### Determination of the strain along [1-100] under uniaxial stress that gives Si2Sn3Pb3 (P3m1) a prescribed density

For Si2Sn3Pb3 (P3m1), the strain along [1-100] under uniaxial stress is sought at which the density equals 6.063 g/cm³, within 0.005 g/cm³. Calculations with PBE, carried out in CP2K 2026.2, provide the answer. Only the settings -1, 0, +1 and +2 % are accessible to calculation.

At +1 %, the starting point, the result is 6.076 g/cm³. At this stage the result is too high. It is known that stretching a crystal usually lowers its density, and the search therefore moves to +2 %, where the value is 6.051 g/cm³. Between the adjacent settings +1 % and +2 % the result passes the target of 6.063 g/cm³, yet neither falls within the tolerance. Interpolating linearly gives about +1.5 % as the point where the target would be reached. Of the two, +2 % comes closest, at 6.051 g/cm³.